We look for the share of Ti replaced by Hf at which TiB2 (P6/mmm) has a mean nearest-neighbour distance of 1.971 Å, within 0.004 Å, and run PBEsol calculations in VASP 6.6.1 to find it. We pick the answer from 0, 33.3, 66.7 and 100 %, because those are the only settings we can run.

We begin with 0 %, which gives 1.949 Å. Our first run sits at an extreme setting, and its value comes out too low. Only settings on one side remain, so we try 33.3 % next, which gives 1.973 Å. The result falls within the tolerance, and we stop after two runs. Exactly 1.971 Å would come at about 30.5 %, by interpolation between the runs.